In this part we want to find which of 11 crystals of space group I4/mcm has a mean nearest-neighbour distance of 2.219 Å, within 0.030 Å. The mean nearest-neighbour distance is calculated for one candidate at a time with PBE in Quantum ESPRESSO 7.5. To guide the search, the table shows the known mean atomic mass of each candidate.

| candidate | mean atomic mass (u) |
|---|---|
| MgSnO3 | 38.20 |
| SrCu2B2O6 | 30.21 |
| SrHfO3 | 62.82 |
| Al2Cu | 39.17 |
| CuIr2 | 149.33 |
| Zr2Al | 69.81 |
| MgPbSe2 | 97.36 |
| YAlO3 | 32.78 |
| NaAuF4 | 49.33 |
| Ba3GeO5 | 62.73 |
| KGe2Br5 | 72.98 |

To pick candidates, we used a trend from earlier results for crystals of space group I4/mcm. There, a higher mean atomic mass mostly comes with a larger mean nearest-neighbour distance.

For MgPbSe2, our first candidate, we get a mean nearest-neighbour distance of 2.793 Å.

This is higher than we want, so we went to NaAuF4, whose mean atomic mass of 49.33 u is lower. We get 2.056 Å.

From a straight line through the last two results, the target lies at a mean atomic mass of about 59.95 u. The nearest candidate left is Ba3GeO5, with 62.73 u, giving 2.209 Å.

This matches 2.219 Å within the tolerance, so the search is over.